Calculations with PBEsol in VASP tell us at which pressure the band gap of GaAlN2 (R3m) equals 2.82 eV within 0.01 eV. Only the settings 0, 1.5, 3 and 4.5 GPa are available for a run, and the search stays within them.

We start at 0 GPa and obtain 2.67 eV. The search starts at the end of the available range, but the value there is too low. As a result, every remaining candidate lies on one side, and 3 GPa comes next. It yields 2.77 eV.

A linear estimate gives about 4.5 GPa. Since 4.5 GPa is the nearest available setting, we run it and get 2.82 eV. With this value inside the tolerance, no further run is needed.

We now gather the runs described so far into one table, keeping the order in which they are carried out.

| pressure (GPa) | band gap (eV) |
|---|---|
| 0 | 2.67 |
| 3 | 2.77 |
| 4.5 | 2.82 |